At which biaxial strain in the (100) plane does Ge2TeS (Cm) have a band gap of 0.721 eV, within 0.010 eV? Calculations with GLLB-SC in GPAW provide the answer. These calculations start from structures relaxed with LDA, not with the method used for the properties themselves. It is worth keeping in mind that the runs are limited to a fixed set of settings, namely -2.25, -1.5, -0.75 and 0 %.

The first run, at 0 %, gives 0.743 eV. Since the first run, made at the end of the range, gave a value that was too high, every setting that could lower it lies on the same side. We take -0.75 % next and find 0.719 eV. This agrees with the target within the tolerance, which concludes the search.